Which of 9 crystals that contain niobium reaches a minimum optical phonon frequency of 63 cm⁻¹, within 7 cm⁻¹? We compute candidates one by one using r2SCAN in GPAW. Earlier calculations supply the bulk modulus of the candidates. They appear in the following table.

```
candidate,bulk modulus (GPa)
NbAg3Te3Se (R3m),21.8
NbSi2 (I4/mmm),179.1
NbFeSb (half-Heusler),178.2
NbCu3Te3Se (R3m),35.5
Li3NbTe3Se (R3m),8.8
NbS (NiAs type),187.4
NbAl (Cmmm),153.7
NbAu3Te3Se (R3m),31.8
NbAs (I4_1md),172.4
```

For crystals that contain niobium, earlier results link a higher bulk modulus to a higher minimum optical phonon frequency in most cases. That guides which candidate comes next.

The calculation for NbAl, our first pick, gives 185 cm⁻¹. Too high. We pick NbCu3Te3Se with a lower bulk modulus of 35.5 GPa and obtain 64 cm⁻¹. This is the crystal we want, and the search ends.